Matching a desired elastic constant C33 within a set of crystals of space group P-4m2 that contain tin

Our question is which of 15 crystals of space group P-4m2 that contain tin has an elastic constant C33 equal to 77 GPa, within a tolerance of 5 GPa. We answer it by calculating one candidate at a time, with PET-MAD-S 1.6 in UPET.

Before we begin, it is helpful to see the mean nearest-neighbour distance of each candidate. The values in the table come from earlier calculations.

| candidate | mean nearest-neighbour distance (Å) |
|---|---|
| NaCuSnN2 | 2.234 |
| Zn2HgSn3P6 | 2.460 |
| SiGeSn2 | 2.626 |
| SiGeSn6 | 2.710 |
| SnPb3 | 2.939 |
| GeSn2C | 2.349 |
| GeSn2Pb | 2.753 |
| Ge3Sn | 2.535 |
| Si3Sn | 2.440 |
| SiSn2Pb | 2.713 |
| ZrSnSe4 | 2.642 |
| TiSnC2 | 2.094 |
| ZrTiPd2Sn2 | 2.707 |
| HfSnS4 | 2.486 |
| ZrSnS4 | 2.504 |

Among crystals of space group P-4m2 that contain tin, a larger mean nearest-neighbour distance has mostly gone together with a lower elastic constant C33 in earlier results. This helps us decide which candidate to try next.

Our starting candidate is Zn2HgSn3P6, whose elastic constant C33 is found to be 98 GPa.

The result lies above the target. We therefore turn to Ge3Sn, which has a larger mean nearest-neighbour distance of 2.535 Å, and obtain 84 GPa.

A linear estimate from the last two results suggests a mean nearest-neighbour distance of roughly 2.573 Å. Among those left, SiGeSn2 is the nearest, at 2.626 Å. Its result is 75 GPa.

This crystal therefore meets the target of 77 GPa, and the search is complete. It took three runs.